Which of 9 crystals that contain niobium has a density of 10.86 g/cm³, within 0.10 g/cm³? Candidates are calculated one at a time with PBEsol+D3(BJ) using GPAW 26.7.0. The table below gives the known mean atomic mass of every candidate.

\begin{tabular}{lrr}
\hline
candidate & structure & mean atomic mass (u) \\
\hline
NbRu3 & Cu3Au type & 99.0 \\
NbRu & Cmmm & 97.0 \\
NbW & Cmmm & 138.4 \\
NbRu & CsCl type & 97.0 \\
NbRh & P4/mmm & 97.9 \\
NbCo2 & cubic Laves & 70.3 \\
Nb3Sn & Pm-3n & 99.4 \\
SrNbO3 & cubic perovskite & 45.7 \\
Nb3In & Pm-3n & 98.4 \\
\hline
\end{tabular}

Among crystals that contain niobium, a higher mean atomic mass usually goes with a higher density. The search uses this to pick the next candidate.

The first candidate is NbRu (CsCl type). Its density comes out as 10.74 g/cm³. The last result is too low. A higher mean atomic mass should help, so NbRh (97.9 u) is calculated. It gives 10.93 g/cm³. This matches the target of 10.86 g/cm³ within the tolerance. The search ends with this crystal.